This section describes a search over 9 films that contain selenium. The target is a minimum direct gap of 2.541 eV, with a tolerance of 0.070 eV, and each minimum direct gap is computed with r2SCAN in VASP, one candidate at a time. The table below gives the mean nearest-neighbour distance for each candidate, taken from earlier calculations.

| candidate | crystal structure | film | mean nearest-neighbour distance (Å) |
|---|---|---|---|
| Mg5Te3Se2(100) | C2/m | 13.7 Å | 2.726 |
| Zn3SeS2(010) | Imm2 | 5.8 Å | 2.297 |
| Li2Se(111) | antifluorite | 17.4 Å | 2.570 |
| ZrHfSe4(010) | P2_1/m | 5.9 Å | 2.594 |
| Cd3TeSe2(110) | Cmc2_1 | 8.7 Å | 2.631 |
| CdHgSeS(11-20) | R3m | 6.4 Å | 2.533 |
| Bi2SeO2(101) | I4/mmm | 7.4 Å | 2.302 |
| MgHgSe2(11-20) | R3m | 10.7 Å | 2.563 |
| SnSe(110) | rock salt | 12.6 Å | 2.776 |

In films that contain selenium, as earlier results show, the minimum direct gap mostly decreases as the mean nearest-neighbour distance becomes larger. This served as our guide in the search.

The search begins with CdHgSeS(11-20). Its minimum direct gap is 1.422 eV. The result is below the target. We therefore pick Bi2SeO2(101), whose mean nearest-neighbour distance is smaller at 2.302 Å, and obtain 2.227 eV. The last result falls short, so we go to Zn3SeS2(010), where the mean nearest-neighbour distance is smaller (2.297 Å). The calculation gives 2.581 eV. This crystal is the one the search was after. Finding it took three runs in total.